Using SCAN in GPAW, we calculated the ionisation energy of one candidate at a time, looking among 9 films with (001) faces for a value of 6.198 eV within 0.200 eV. Before these calculations, the crystal structures had been relaxed with PBEsol. Before the search, we gathered the band gap of each candidate from earlier calculations:

\begin{tabular}{lrrr}
\hline
candidate & crystal structure & film & band gap (eV) \\
\hline
Ti3S2O4(001) & – & 7 Å, S at the surface & 1.3 \\
ZrO2(001) & – & 8 Å, O at the surface & 4.3 \\
Y2O3(001) & P-42\_1c & 11.7 Å & 2.8 \\
YN(001) & rock salt & 7.3 Å & 0.7 \\
TiO2(001) & – & 7 Å, O at the surface & 2.0 \\
CsSi(001) & Cmcm & 7.8 Å & 0.4 \\
Ti3Se2O4(001) & – & 7 Å, Se at the surface & 0.8 \\
SrInP(001) & – & 9 Å, In at the surface & 0.3 \\
CsTlCl2(001) & – & 14 Å, Tl at the surface & 3.8 \\
\hline
\end{tabular}

For films with (001) faces, earlier results indicated that a larger band gap mostly went with a higher ionisation energy. We used this to choose among the candidates.

1. For the first candidate, CsSi(001), the calculation gave 2.324 eV.
2. Since the value was below the target, the search moved to a larger band gap with ZrO2(001), at 4.3 eV, which gave 7.457 eV.
3. The last value exceeded the target, so Y2O3(001), with its smaller band gap of 2.8 eV, was calculated next, giving 4.189 eV.
4. Drawing a straight line through the last two results, we estimated that the target lay at a band gap of about 3.7 eV. The closest remaining candidate was CsTlCl2(001) (3.8 eV), which gave 6.484 eV.

The search was closed after four runs. Based on what had been computed and on the rule that steered the choice of candidates, a band gap between 2.8 eV and 3.8 eV was expected for the wanted crystal. No untried candidate fell between those bounds. The result nearest to the goal was 6.484 eV, obtained for CsTlCl2(001).